Using Quantum ESPRESSO 7.5 with PBEsol, I looked for the strain along [001] under uniaxial stress at which the longitudinal speed of sound of PbTiO3 (P4mm) came to 4.588 km/s, allowing a deviation of 0.050 km/s. Only the settings -4.5, -3, -1.5 and 0 % were available for runs, so I could not check anything in between.

The first run, at -1.5 %, gave 4.227 km/s.
The value was below the target, but a single run gave no direction, so I tried -3 % as well. That gave 4.483 km/s.
That moved in the right direction but fell short, so I went further, to -4.5 %, which gave 4.725 km/s.
I stopped once it was clear that no setting would work. -4.5 % and -3 % are neighbours, and their results enclosed 4.588 km/s, but neither came within the tolerance. A straight line through the two results crosses the target at about -3.7 %. The closest actual result was 4.483 km/s, for -3 %.